### W3MoSe8 (Pmm2): uniaxial stress against strain along [010] under uniaxial stress

At which strain along [010] under uniaxial stress does the uniaxial stress of W3MoSe8 (Pmm2) come to -1.2 GPa? The answer is found by calculations with GFN1-xTB in tblite. A deviation of up to 0.2 GPa is accepted. Only the settings -3, -1.5, +1.5 and +3 % are available for runs.

Run one uses +1.5 %. It yields 1.0 GPa. The value so far is too high. Since more stretching needs more tensile stress, the next setting is taken from the side this points to. That setting is -3 %. It gives -3.0 GPa. Fitting a straight line to the last two runs gives an estimate of -1.0 %. The run is made at -1.5 %, the nearest available setting. The result is -1.3 GPa. This value lies within the tolerance. The search is complete after three runs.